### Finding the biaxial strain in the (0001) plane at which Si3Ge3N8 (R3) reached a chosen mean nearest-neighbour distance

For Si3Ge3N8 (R3), we looked for the biaxial strain in the (0001) plane at which the mean nearest-neighbour distance was 1.769 Å, give or take 0.001 Å. We ran LDA in CP2K at one setting after another. We restricted ourselves to 0, +0.75, +1.5 and +2.25 %, because no calculations could be carried out at any other setting.

Our first run was at 0 %. It gave 1.750 Å. We were too low at this stage. Since stretching a crystal usually moves its atoms apart, we moved to +1.5 %, on the side that should correct this. That run gave 1.763 Å. From the last two points, a straight line gave about +2.19 % for the target. The nearest available setting was +2.25 %. It gave 1.769 Å. The value lay within the tolerance, and the search was complete after three runs.

The following table summarizes each run described above, from the first to the last.

| strain (%) | mean nearest-neighbour distance (Å) |
|---|---|
| 0 | 1.750 |
| 1.5 | 1.763 |
| 2.25 | 1.769 |